Calculations at the PET-MAD-S 1.6 level with UPET 0.3.1 were used to find the pressure for which the lattice parameter a of CdPbS2 (P3m1) equals 4.170 Å to within 0.003 Å. Runs can be performed only at the settings 0, 0.5, 1 and 2 GPa, and no intermediate values are accessible.

The first calculation, performed at 0 GPa, yielded 4.190 Å. The value obtained so far was too high. Since pressure usually shortens the lattice parameters, the search moved to 1 GPa, which gave 4.155 Å. A linear estimate from the previous two runs suggests 0.57 GPa. Accordingly, 0.5 GPa was chosen as the nearest available setting, yielding 4.172 Å. This result agrees with the target within the tolerance, so that no further runs were required.

The table below gives all of the preceding runs, arranged in the order of their execution.

```
pressure (GPa)  a (Å)
0               4.190
1               4.155
0.5             4.172
```